To find which of 11 crystals that contain niobium has a density of states near the Fermi level of 0.40 states/eV per atom within 0.03 states/eV per atom, candidates are calculated singly with TPSS in VASP. Geometries were taken from a prior relaxation with PBEsol.

The candidates and their known mean atomic masses are:

| candidate | mean atomic mass (u) |
|---|---|
| Sr2HfNbO6 (P4/mmm) | 54 |
| TaNbW2 (Pmmm) | 160 |
| TiNbCN (P3m1) | 42 |
| NbSnPb2O6 (P4/mmm) | 72 |
| Nb2CrFe (P4/mmm) | 73 |
| NbRuO4 (Cmmm) | 43 |
| Nb2CoCu (Pm) | 77 |
| Sr2ZrNbO6 (P4/mmm) | 46 |
| Ta3Nb3Sn2 (Pmm2) | 132 |
| Sr2NbSnO6 (P4/mmm) | 48 |
| Sr2TiNbO6 (P4/mmm) | 41 |

Earlier data on crystals that contain niobium show that the density of states near the Fermi level is mostly higher where the mean atomic mass is higher. This holds for crystals that contain niobium and directs the search. A first calculation for NbSnPb2O6 yields 0.35 states/eV per atom. Since the value is below the target, Nb2CoCu is chosen for its higher mean atomic mass of 77 u. Its result is 0.97 states/eV per atom. The target lies below this value, so Nb2CrFe, at a lower mean atomic mass of 73 u, is calculated next: 0.64 states/eV per atom. Over three runs, no crystal with the wanted mean atomic mass was found. The rule guiding the search, together with the results, puts this value between 72 u and 73 u. None of the untried candidates lies in that interval. NbSnPb2O6 came closest, at 0.35 states/eV per atom.